### Finding the biaxial strain in the (100) plane that gives ZrHfTiSiO8 (P2) a chosen mean nearest-neighbour distance

We want the mean nearest-neighbour distance of ZrHfTiSiO8 (P2) to come to 1.888 Å, give or take 0.001 Å, by changing the biaxial strain in the (100) plane. Each run is a calculation with r2SCAN in VASP. Only the following settings are available for runs: -2, -1, 0, +1 and +2 %.

At 0 %, the starting point, the result is 1.879 Å.

At this stage the value is too low. Physics helps with the next step: stretching a crystal usually moves its atoms apart. We therefore choose +2 %, which gives 1.889 Å. We have reached the target of 1.888 Å within the tolerance, which ends the search.